## Finding a crystal with a set Debye temperature among crystals that contain tantalum

One of 15 crystals that contain tantalum is wanted whose Debye temperature is 318.56 K within 9.00 K. The Debye temperature comes from PET-OMat-S runs in UPET, one crystal per run. The candidates and their volumes per atom, as obtained in earlier calculations:

| candidate | structure | volume per atom (Å³) |
|---|---|---|
| TaW4 | C2/m | 16.5 |
| TaNb2PdSi4 | Pm | 15.6 |
| TiTa7C8 | Pmmm | 11.1 |
| TaCoIrRu | Pmmm | 14.0 |
| Ta2W3MoN6 | P3m1 | 12.3 |
| TaCrN2 | R-3m | 9.7 |
| TaWMoC2 | R3m | 12.1 |
| TiTaCN | Pmm2 | 10.8 |
| Ba2ScTaO6 | P4/mmm | 14.4 |
| Sc2TaNbRu4Si4 | Pm | 15.5 |
| TaMnAlNi | F-43m | 13.4 |
| TaS4 | P4/mcc | 18.6 |
| TaAl3 | I4/mmm | 16.0 |
| Ta3Nb3AsP5 | Cm | 16.3 |
| Li2TaPO6 | R3 | 9.1 |

Guide for the choice: in earlier results for crystals that contain tantalum, the Debye temperature was mostly lower where the volume per atom was larger.

First run: Sc2TaNbRu4Si4, giving 427.92 K. Since that is too high, TaW4, with a larger volume per atom of 16.5 Å³, is next. Result: 324.83 K. It meets the target 318.56 K, and the search ends with this crystal.